The question is which of 12 crystals of space group P6_3/mmc has a minimum optical phonon frequency within 4 cm⁻¹ of 80 cm⁻¹. Calculations with LDA in GPAW 26.7.0 are made for one candidate after another.

Earlier calculations give the bulk modulus of every candidate. These values are collected in the table below.

| candidate | bulk modulus (GPa) |
|---|---|
| KNbO2 | 168.74 |
| BaLiAs | 42.43 |
| TiBeSi | 151.78 |
| MoS2 | 62.41 |
| Al | 83.60 |
| NaAuSe | 47.14 |
| TaBeSi | 199.75 |
| SrAgAs | 62.99 |
| BP | 74.93 |
| BaLiBi | 32.93 |
| WS2 | 63.56 |
| WSe2 | 55.07 |

For crystals of space group P6_3/mmc, earlier results link bulk modulus and minimum optical phonon frequency. Those with a higher bulk modulus mostly have a higher minimum optical phonon frequency. This relation guides the choice. MoS2 is calculated first. The result is 36 cm⁻¹. Since the result is too low, Al is chosen next for its higher bulk modulus of 83.60 GPa. It yields 82 cm⁻¹. The target is reached with Al, which gives 82 cm⁻¹, after two runs.